### Search among crystals that contain molybdenum for a crystal with the wanted maximum zone-centre phonon frequency without LO shift

The goal is a maximum zone-centre phonon frequency without LO shift of 206 cm⁻¹, with a tolerance of 20 cm⁻¹. We go through 14 crystals that contain molybdenum one at a time and calculate the maximum zone-centre phonon frequency without LO shift with MACE-MPA-0 in MACE 0.3.16.

For each candidate, earlier calculations supply the mean nearest-neighbour distance, shown in the table that follows.

| candidate | structure | mean nearest-neighbour distance (Å) |
|---|---|---|
| TiCo2Mo | Cmmm | 2.621 |
| ZnMoN2 | P6_3/mmc | 2.158 |
| ZrRu2MoN2 | P4mm | 2.088 |
| ZrHfMoN3 | P3m1 | 2.224 |
| TiMoSi | half-Heusler | 2.561 |
| Sr2TiMoS6 | I4/m | 2.539 |
| Ta2Co7Mo4 | R3m | 2.486 |
| AlMo | Cmmm | 2.698 |
| W4Mo3 | I4mm | 2.666 |
| FeMoP2 | P-3m1 | 2.296 |
| Al2MoB2 | Imm2 | 2.002 |
| HfMoSi4 | P4/mmm | 2.600 |
| IrMo | Pmma | 2.719 |
| TaNbMo2P4 | Amm2 | 2.460 |

The choice follows a trend in earlier results for crystals that contain molybdenum: where the mean nearest-neighbour distance is larger, the maximum zone-centre phonon frequency without LO shift is mostly lower. The first candidate is TaNbMo2P4, with a maximum zone-centre phonon frequency without LO shift of 262 cm⁻¹. The result lies above the target. We move to a larger mean nearest-neighbour distance and take Sr2TiMoS6 (2.539 Å), which yields 375 cm⁻¹. The value for Sr2TiMoS6 departs from the target instead of approaching it, so the mean nearest-neighbour distance alone does not guide the search reliably. Further candidates follow. To bring the result down toward the target, we choose a larger mean nearest-neighbour distance: IrMo with 2.719 Å, giving 193 cm⁻¹. That identifies the crystal in question, which ends the search after three runs.